The target is a Debye temperature of 273.59 K, with a tolerance of 6.00 K. There are 10 crystals of four elements to choose from. We calculate them one at a time, with Stillinger-Weber in LAMMPS 22 Jul 2025.

Each candidate has a known mean atomic mass. The following table lists them.

| candidate | structure | mean atomic mass (u) |
|---|---|---|
| Zn8TeSe3S4 | P3m1 | 63.49 |
| Zn8TeSe2S5 | Pm | 60.56 |
| Cd3Hg3Te5Se | P3m1 | 138.00 |
| Zn5HgTeS5 | P3m1 | 67.95 |
| Hg5TeSe2S2 | Imm2 | 135.26 |
| Cd4HgTe3Se2 | R3m | 119.10 |
| Zn4Hg2Te3Se3 | P3m1 | 106.87 |
| Zn3Cd3Te4S2 | Pm | 92.32 |
| Zn3TeSeS | P3m1 | 72.46 |
| ZnCdHgSe3 | C222_1 | 102.55 |

For crystals of four elements, a higher mean atomic mass mostly goes with a lower Debye temperature. Earlier results show this. It helps us pick the next candidate. The search starts at Cd4HgTe3Se2. There the Debye temperature is 196.07 K. This result is too low. So we pick a crystal with a lower mean atomic mass. We choose Zn3TeSeS, whose mean atomic mass is 72.46 u. It gives 307.79 K. By a straight line through the last two points, the target lies near 86.74 u in mean atomic mass. Zn3Cd3Te4S2 (92.32 u) is nearest and gives 240.34 K. After three runs, the search has not found the crystal it was looking for. The search rule and the results so far both point to a mean atomic mass between 72.46 u and 92.32 u. We checked the remaining candidates against this range. None of them falls inside it. For comparison, the closest result was 240.34 K, for Zn3Cd3Te4S2.